## How to tune the density of TiSn3Se8 (P2/m) through the biaxial strain in the (100) plane

At which biaxial strain in the (100) plane does the density of TiSn3Se8 (P2/m) reach 5.839 g/cm³? We allow a tolerance of 0.006 g/cm³ and find the answer with PBE+D3(BJ) calculations in VASP 6.6.1. We cannot choose any setting we like here. The only ones we can run are 0, +0.75, +1.5 and +2.25 %.

We begin at 0 %. This first run gives 5.889 g/cm³. The value so far is too high. We know that stretching a crystal usually lowers its density, so the next setting should lie on the side this points to. We try +0.75 %, which gives 5.855 g/cm³.

The last step went the right way but not far enough, so the next run is at +1.5 %, further on. It gives 5.827 g/cm³. The search stops here with no match. A straight line between the results for +0.75 % and +1.5 % reaches 5.839 g/cm³ at about +1.18 %, but those two neighbouring settings are the nearest we can use, and neither result is within the tolerance. The closer one is +1.5 %, at 5.827 g/cm³.